Calculations with SevenNet-0 in SevenNet 0.13.0 determine at which biaxial strain in the (001) plane the volume per atom of Si3GeO8 (Cmmm) comes to 8.622 Å³ within 0.010 Å³. The available settings are limited to 0, +0.8, +1.6 and +2.4 %.

Our starting point is 0 %, with a result of 8.428 Å³. The current value is too low. Since stretching a crystal usually gives it more volume, the next run uses +0.8 % and gives 8.523 Å³. A straight line through the last two runs reaches the target at about +1.63 %. The nearest available setting is +1.6 %, which gives 8.621 Å³. This lies within the tolerance of the target, and the search ends here.